Choice of a crystal among crystals of space group Pnnm by refractive index

The task is to find, among 9 crystals of space group Pnnm, one with a refractive index of 2.785 within 0.050. Candidates are calculated one by one with r2SCAN in the unnamed code.

From earlier calculations, the candidates have the following values of minimum direct gap:

```
candidate  minimum direct gap (eV)
GaS                          2.438
Bi2SO2                       1.646
Mg2C3                        2.984
CaI2                         3.981
InSe                         1.673
SrCl2                        6.070
CN                           4.972
AlSe                         1.918
AlS                          2.188
```

Earlier results for crystals of space group Pnnm show that those with a larger minimum direct gap mostly have a lower refractive index. This guides the choice among the candidates. The calculation for AlS comes first and yields 2.300. This is too low, so the next candidate has a smaller minimum direct gap: InSe, at 1.673 eV. It gives 3.120. The last two results, joined by a straight line, call for a minimum direct gap near 1.883 eV. Among those left, AlSe (1.918 eV) is closest. It gives 2.454. The search ends without a match. From the results so far and the rule that guided the search, the wanted crystal should have a minimum direct gap between 1.673 eV and 1.918 eV, yet no untried candidate falls in that range. The closest result was 2.454, for AlSe.